At what share of Nb replaced by V does the volume per atom of TaNbN2 (P-6) reach 11.43 Å³, within 0.07 Å³? This is determined by calculations with PBE in Quantum ESPRESSO. Only the settings 0, 33.3, 66.7 and 100 % are available for runs.

A first run is made at 33.3 %. It gives 11.20 Å³. As the value is below the target and one run cannot show the direction, the next run is at 100 %. The result is 10.41 Å³. A linear estimate through the two latest runs gives about 14 %. The run at the nearest setting, 0 %, yields 11.55 Å³. Since 0 % and 33.3 % are neighbours among the available settings and bracket the target of 11.43 Å³ without either meeting the tolerance, no suitable setting exists. The better of the pair is 0 %, which gives 11.55 Å³. A linear fit between the two results puts the crossing at about 11 %.